## Searching crystals that contain tellurium for a target mean nearest-neighbour distance

Which of 13 crystals that contain tellurium has a mean nearest-neighbour distance of 2.4422 Å, within 0.0200 Å? Mean nearest-neighbour distance is calculated one candidate at a time with PET-OMat-S+D3(BJ) in UPET 0.3.1. Mean atomic mass is known for all candidates and listed here:

| candidate | structure | mean atomic mass (u) |
|---|---|---|
| In4Sb4Te10SeS | P1 | 117 |
| Zn3Cd3Te5S | P3m1 | 100 |
| Cd4HgTeSe4 | Cm | 109 |
| Mg2ZnAl3Sb3Te3 | Cm | 79 |
| NaLaTe2 | R-3m | 104 |
| K2TeO3 | P-3 | 42 |
| Bi2Sb2TeSe3S2 | Cm | 109 |
| Zn2CdTeSe2 | P3m1 | 88 |
| ScBiTeSe2 | R3m | 108 |
| Al8Te2Se3S3 | Cm | 50 |
| In4TeSe2S | R3m | 97 |
| Cd5Te4Se | R3m | 115 |
| Al3Ga5Te8 | P3m1 | 91 |

Earlier results for crystals that contain tellurium show that those with a higher mean atomic mass mostly have a larger mean nearest-neighbour distance. This guides the choice. The first candidate, Zn2CdTeSe2, gives 2.5300 Å. The result is too high, so Mg2ZnAl3Sb3Te3 follows, its mean atomic mass lower at 79 u. Result 2.6730 Å. The result for Mg2ZnAl3Sb3Te3 goes the wrong way. Mean atomic mass does not decide everything. Search goes on. To bring the result down, Al8Te2Se3S3 was tried, having a lower mean atomic mass of 50 u. It gives 2.4315 Å. It is within tolerance, so this is the crystal sought.